Finding the strain along [0001] under uniaxial stress at which AlInAs2 (R3m) reaches a set band gap

For AlInAs2 (R3m), the band gap depends on the strain along [0001] under uniaxial stress. Runs with PBEsol in VASP find the strain along [0001] under uniaxial stress that gives 0.50 eV, within 0.01 eV. Runs are possible only at -3.6, -2.4, -1.2 and 0 %.

The search starts at -3.6 %. The result is 0.63 eV.

Run 1 was at an end of the available range. The value was too high. The search continues on the one remaining side. Setting -1.2 % gives 0.50 eV.

This is close enough. The search stops.